I ask which of 9 sheets that contain tellurium has an energy above the bulk of 0.55 J/m², within 0.01 J/m², and calculate the energy above the bulk one candidate at a time with PBEsol+D3(BJ) in SIESTA. From earlier calculations, I have the following values of mean nearest-neighbour distance for the candidates.

\begin{tabular}{lrr}
\hline
candidate & form & mean nearest-neighbour distance (Å) \\
\hline
BiSbTe3 & single layer & 3.0417 \\
Ga2In2TeSe3 & 2 layers & 2.5350 \\
HgPbTeSe & single layer & 2.7969 \\
Sb2As2Te5Se & 2 layers & 2.8640 \\
Bi2Te3 & single layer & 3.0762 \\
BiSbTe2Se & 3 layers & 2.9740 \\
InTe & single layer & 2.7957 \\
In4TeSe2S & 2 layers & 2.6327 \\
Bi3SbTe6 & 2 layers & 3.0485 \\
\hline
\end{tabular}

I guide the selection by a trend seen in earlier results for sheets that contain tellurium: a larger mean nearest-neighbour distance mostly comes with a higher energy above the bulk.

I begin with Bi3SbTe6 and find an energy above the bulk of 0.82 J/m². The value lies above the target, so I select InTe, with a smaller mean nearest-neighbour distance of 2.7957 Å. I find 0.55 J/m². The value agrees with 0.55 J/m² within the tolerance, so this crystal is the answer to the search.